**Finding the pressure that gives AlSb (zinc blende) the wanted mean nearest-neighbour distance**

The question is at which pressure the mean nearest-neighbour distance of AlSb (zinc blende) reaches 2.64 Å, within 0.01 Å. We answer it with PBEsol calculations in VASP. Runs exist for 0, 2, 4 and 8 GPa. Those are the only settings we can pick from.

We start at 0 GPa and get 2.67 Å. The current value is too high. It is known that pressure usually brings the atoms closer together. Following that, the next setting is 4 GPa, with a result of 2.61 Å. If we draw a straight line through the last two runs, it reaches the target at about 2.0 GPa. The nearest setting we can use is 2 GPa, and that gives 2.64 Å. This is close enough to the target of 2.64 Å, and we can stop.